Exercise: tuning the electronic permittivity of BN (wurtzite) through the share of N replaced by P

The electronic permittivity of BN (wurtzite) depends on the share of N replaced by P. We look for the share of N replaced by P at which it equals 5.3, within 0.2. All runs use r2SCAN in the unnamed code. All crystal structures had been optimized with PBEsol before the calculations. Runs are possible only at the settings 0, 16.7, 66.7 and 83.3 %.

At 66.7 %, the calculation gives 8.1. We are above the target. To find the direction, we make a second run at 16.7 %. It yields 5.4. The value matches the target within the tolerance. The search is complete after two runs.